## How the biaxial strain in the (0001) plane changes the density of Zr3CN (R-3)

Here is our question. At which biaxial strain in the (0001) plane does the density of Zr3CN (R-3) reach 6.90 g/cm³, within 0.01 g/cm³? We answer it with PBEsol calculations in VASP. Keep in mind that only a few settings are available. They are -3, -2, -1 and 0 %.

The first run is at 0 %. It gives 6.82 g/cm³.

The current value is too low. Here the physics helps, since stretching a crystal usually lowers its density. The next setting is therefore −1 %. It gives 6.91 g/cm³.

This value lies within the tolerance. The search ends after two runs.

The runs also allow an interpolation. It puts the setting for exactly 6.90 g/cm³ at about −0.89 %.